The target is an elastic constant C12 of 78 GPa, with a tolerance of 5 GPa, among 10 crystals of space group P3m1. Each candidate is calculated separately with MACE-MPA-0 in MACE 0.3.16. Here is the mean nearest-neighbour distance of each candidate, taken from earlier calculations:

```
candidate     mean nearest-neighbour distance (Å)
Hf5NbC3N3                                  2.2701
MgZn2Te3                                   2.7172
AlIn2As2N                                  2.3421
Zn2CdCuO4                                  2.0194
VFe2N3                                     1.8425
Co5Ru2Si2Ge2                               2.3280
CuAgPtIr                                   2.7106
Al2Ga4As5P                                 2.4572
Al2GaB3Sb6                                 2.4101
Ta3Cr3C4                                   2.0807
```

For crystals of space group P3m1, earlier results link a larger mean nearest-neighbour distance to a lower elastic constant C12 in most cases. This is used to pick the next candidate. I started with Al2GaB3Sb6 and got an elastic constant C12 of 42 GPa. That is too low, so the next pick has a smaller mean nearest-neighbour distance: Co5Ru2Si2Ge2, with 2.3280 Å. It gives 186 GPa. The straight line through the two most recent results crosses the target at a mean nearest-neighbour distance of about 2.3896 Å. AlIn2As2N, at 2.3421 Å, is the closest candidate left and gives 50 GPa. The closest we got was 50 GPa for AlIn2As2N. Based on the computed values and the rule the search followed, the mean nearest-neighbour distance we are looking for should lie between 2.3280 Å and 2.3421 Å. There is no untried candidate in that range, so the search stops here.